Which of 13 crystals that contain magnesium has a band gap of 4.23 eV, within 0.10 eV? The band gap is calculated with HISS+SOC in the unnamed code, one candidate at a time. The geometries come from an earlier relaxation with r2SCAN.

Known mean atomic masses of the candidates:

```
candidate,mean atomic mass (u)
Mg2TaN3 (C2/m),45
Mg4Bi2O (I4/mmm),76
MgZn2S3 (Cmc2_1),42
BaMgAgGe2 (I-4m2),83
MgZn2Te3 (Cmc2_1),90
Mg2BeCd2Te5 (R3m),92
Mg2ZnCd2Te5 (R3m),98
Mg3Be2CdTe6 (Cm),81
Mg2Ge2Sb3P (C2),74
Mg2Cd2HgTe5 (R3m),111
Mg5CdTe6 (P31m),83
Mg2GaCuSe4 (I-42m),62
MgZn2O3 (Cmc2_1),34
```

Earlier results for crystals that contain magnesium show that those with a higher mean atomic mass mostly have a smaller band gap. This guides the choice here.

Calculated first, Mg2Ge2Sb3P has a band gap of 1.30 eV. Too low. Next comes MgZn2S3, with a lower mean atomic mass of 42 u, giving 4.25 eV. This crystal is the one looked for, found after two runs.